**Search over thickness of a film with (100) faces for a target mean nearest-neighbour distance in NbCr2WN2 (P4/nmm)**

Goal: find the thickness of a film with (100) faces at which NbCr2WN2 (P4/nmm) has a mean nearest-neighbour distance of 1.995 Å within 0.003 Å, using SevenNet-l3i5 calculations in SevenNet. Runs are possible only at 4.5, 6, 7.5 and 9 Å.

First run: 4.5 Å, giving 1.954 Å. Too low: that was the outcome of the first run, made at the end of the available range. With the search now confined to one side, 6 Å is tried next and gives 1.983 Å. Moving further in the same direction, a run at 9 Å yields 2.005 Å. Since 6 Å and 9 Å bracket the target, 7.5 Å is tried next and yields 1.994 Å. The target of 1.995 Å is met within the tolerance, and the search is complete after four runs.